## Selection from crystals of three elements by band gap

Among 10 crystals of three elements, a crystal with a band gap of 2.0 eV, within 0.2 eV, is sought. Each candidate is calculated in turn with G0W0@PBE using VASP 6.6.1. All structures were relaxed with PBE before these calculations. For every candidate, the mean atomic mass is known in advance, as listed here.

<table>
<tr><th>candidate</th><th>mean atomic mass (u)</th></tr>
<tr><td>ZrHfO4 (Pmmn)</td><td>55.62</td></tr>
<tr><td>K2PtF6 (P-3m1)</td><td>43.03</td></tr>
<tr><td>K3SI (R3)</td><td>55.25</td></tr>
<tr><td>Sc2Si2O7 (C2/m)</td><td>23.46</td></tr>
<tr><td>Li3SbS4 (P-43m)</td><td>33.85</td></tr>
<tr><td>ZrGe3O8 (C222)</td><td>36.43</td></tr>
<tr><td>TiSiO4 (F-43m)</td><td>23.32</td></tr>
<tr><td>NaBiF4 (R-3m)</td><td>51.33</td></tr>
<tr><td>YTlO3 (R32)</td><td>68.26</td></tr>
<tr><td>BaCdF4 (P4/mmm)</td><td>54.29</td></tr>
</table>

In earlier results for crystals of three elements, the band gap is mostly smaller when the mean atomic mass is higher. This relation is used to select the next candidate.

Candidate 1 is NaBiF4, and the result is 7.0 eV. With the result too high, the search turns to a higher mean atomic mass. YTlO3, with 68.26 u, gives 1.7 eV. This is below the target, so the next candidate has a lower mean atomic mass: ZrHfO4, with a mean atomic mass of 55.62 u. It gives 5.8 eV. The search ends without a match. From the results so far and the rule that guided the search, the wanted crystal should have a mean atomic mass between 55.62 u and 68.26 u, but none of the untried candidates lies in that interval. The closest result was that of YTlO3, at 1.7 eV.